Adjusting the biaxial strain in the (001) plane to set the band gap of Mn2Cd4Te3Se3 (Pm)

To determine at which biaxial strain in the (001) plane the band gap of Mn2Cd4Te3Se3 (Pm) comes to 0.220 eV (within 0.004 eV), we performed a series of RPBE calculations with GPAW with local orbitals. Prior to these calculations, all structures were relaxed with PBE. Runs can be carried out only at -3.6, -2.4, -1.2 and 0 %, with no intermediate settings.

We began at 0 %, which yields 0.233 eV. With the first run placed at one end of the range of settings and its result too high, all remaining candidates lie on a single side. Among them, -2.4 % comes next, and it gives 0.194 eV.

According to a linear estimate from the last two runs, the target is reached at about -0.8 %. At -1.2 %, the closest available setting, we find 0.220 eV. With this result inside the tolerance, the search stops, having taken three runs in total.